Searching crystals with the half-Heusler structure for a given maximum zone-centre phonon frequency without LO shift

Goal: find, among 12 crystals with the half-Heusler structure, a crystal with a maximum zone-centre phonon frequency without LO shift of 148 cm⁻¹, within 7 cm⁻¹. We run PBE in VASP 6.6.1 on one candidate at a time. The table below collects the mean nearest-neighbour distance of the candidates, as found in earlier calculations.

\begin{tabular}{lr}
\hline
candidate & mean nearest-neighbour distance (Å) \\
\hline
ZrCoSb & 2.640 \\
MnAuSn & 2.759 \\
GaAgSi & 2.647 \\
MnHgSi & 2.709 \\
LaPtBi & 3.017 \\
MgNiBi & 2.717 \\
MgCuSn & 2.705 \\
KCuO & 2.550 \\
TiFeP & 2.374 \\
AlInHg & 2.908 \\
YHF & 2.347 \\
InAgO & 2.564 \\
\hline
\end{tabular}

For crystals with the half-Heusler structure, a larger mean nearest-neighbour distance has mostly gone with a lower maximum zone-centre phonon frequency without LO shift in earlier results, so that's a useful guide here.

Starting with GaAgSi, the result is 208 cm⁻¹.

The value being too high, the search turns to MnHgSi, which has a larger mean nearest-neighbour distance (2.709 Å). Its calculated value is 194 cm⁻¹.

From a straight line through the last two results, the target sits at about 2.913 Å in mean nearest-neighbour distance. Nearest of the remaining candidates is AlInHg (2.908 Å), which gives 140 cm⁻¹.

Too low. Next is MnAuSn, whose mean nearest-neighbour distance is smaller at 2.759 Å, and it gives 151 cm⁻¹.

This crystal fits, and the search ends after four runs.